## Setting the lattice parameter b of AlIn3As4 (R3m) by means of share of Al replaced by Ga

At which share of Al replaced by Ga does the lattice parameter b of AlIn3As4 (R3m) come to 4.3021 Å, within 0.0004 Å? The search answers this with PBE calculations in VASP. Calculations are available only at 0, 33.3, 66.7 and 100 %.

The starting point is 0 %. There the value is 4.2937 Å.

A value that is too low came from the first run. That run used a setting at the end of the range. The remaining candidates all lie on one side. 66.7 % comes next. The result is 4.2998 Å.

The last two runs define a straight line. It meets the target at about 92 %. The next run is at 100 %, the nearest available setting, and gives 4.3023 Å.

The tolerance is met. The search took three runs in total.